What pressure puts the mean nearest-neighbour distance of NiCu (P3m1) at 2.4438 Å? Within 0.0010 Å is good enough. We try settings one by one with PBEsol in VASP 6.6.1. We can't pick any setting we like. We can run at 0, 2, 4 and 8 GPa, and only there.

Let's begin at 0 GPa. We get 2.4580 Å. Right now we are too high. Here is the physics: pressure usually brings the atoms closer together. That points to 2 GPa. The result is 2.4506 Å. The straight line through the last two results reaches the target near 3.8 GPa. So next is 4 GPa, the closest we have. That gives 2.4436 Å. This one is within the tolerance. So we are finished. It took three runs.